Target: a mean nearest-neighbour distance of 2.179 Å for Zr2Hf3N5 (C2/m), within 0.007 Å, set by thickness of a film with (100) faces. Runs use PET-MAD-S 1.6 in UPET 0.3.1. Calculations are available only at 4.7, 9.3, 14 and 18.6 Å.

Starting at 9.3 Å gives 2.152 Å. This is too low, and one run does not show which way to go, so a second run follows at 14 Å. It gives 2.180 Å. The result is within the tolerance, so the search stops here, after two runs.